Calculations with HSE06 in VASP are made for one candidate after another, to find which of 11 crystals of three elements has an effective hole mass of 0.17 mₑ within 0.03 mₑ.

Earlier calculations give the minimum direct gap of each candidate, listed below.

| candidate | minimum direct gap (eV) |
|---|---|
| Zn2SeS (P-4m2) | 2.69 |
| AlInP2 (P3m1) | 2.47 |
| Ca5TeSe4 (I4/m) | 3.35 |
| ZnBeS2 (Pmc2_1) | 4.48 |
| Ge2Bi2O7 (Fd-3m) | 4.49 |
| GaCuS2 (I-42d) | 2.20 |
| CdGeAs2 (I-42d) | 0.48 |
| GaBN2 (P-4m2) | 4.89 |
| TaIrSi (half-Heusler) | 2.27 |
| MgPbP2 (I-42d) | 1.15 |
| SrSiO3 (cubic perovskite) | 5.45 |

Among crystals of three elements, a larger minimum direct gap has in earlier results mostly gone with a larger effective hole mass. The search makes use of this.

Starting with TaIrSi, the result is 0.64 mₑ.

As the value is above the target, MgPbP2 is tried next, having a smaller minimum direct gap (1.15 eV). It yields 0.24 mₑ.

A linear estimate places the target at a minimum direct gap of about 0.95 eV. Among the remaining candidates, CdGeAs2 is nearest with 0.48 eV, and its result is 0.08 mₑ.

Status: no match. Wanted minimum direct gap: between 0.48 eV and 1.15 eV, as inferred from the results so far and the search rule. Untried candidates in that range: none. Closest result: MgPbP2, 0.24 mₑ.